The question is which biaxial strain in the (111) plane gives Pd (fcc) a strain normal to the plane of 1.5 %, to within 0.1 %. I answered it with AM05 calculations in VASP 6.6.1. Runs are only available at -1.5, -0.75, +0.75 and +1.5 %.

A first run at +0.75 % gives -0.7 %.

The value is too low, and since a crystal that is stretched in a plane usually gets thinner across it, the next run uses -0.75 %. It gives 0.7 %.

The last two runs, joined by a straight line, put the target near -1.61 %. The closest available, -1.5 %, gives 1.5 %.

That is within the tolerance, so the search stops here.